**Strain along [100] under uniaxial stress as a control on the volume per atom of Al2SbP (P-4m2)**

This section traces a search for the strain along [100] under uniaxial stress at which the volume per atom of Al2SbP (P-4m2) equals 24.921 Å³, within 0.030 Å³, based on PET-OMat-S calculations performed in UPET 0.3.1. No settings other than -2, -1, 0, +1 and +2 % were considered in the runs.

At 0 %, the initial run returns 25.189 Å³.

The current value is too high, and the physics offers a clear guide here: stretching a crystal usually gives it more volume. Following this, the search turns to -1 %, where the value is 25.062 Å³.

Fitting a straight line to the last two results gives an estimate of about -2.1 %. The nearest available choice is -2 %, where the calculation returns 24.931 Å³.

That result is close enough to the target, so no further runs are needed. In total the search took three runs.